### Tuning the lattice parameter c of SiGe2 (I-4m2) by share of Ge replaced by Sb

We search for the share of Ge replaced by Sb that brings the lattice parameter c of SiGe2 (I-4m2) to 17.308 Å, with a tolerance of 0.030 Å. Each run uses r2SCAN in GPAW 26.7.0. The choice of settings is limited to 0, 5, 12.5 and 25 %.

A first run at 5 % returns 16.872 Å. Since the value is too low and the direction is unknown, we try 25 %. This gives 17.290 Å. The result lies within the tolerance, and the target of 17.308 Å is met after two runs.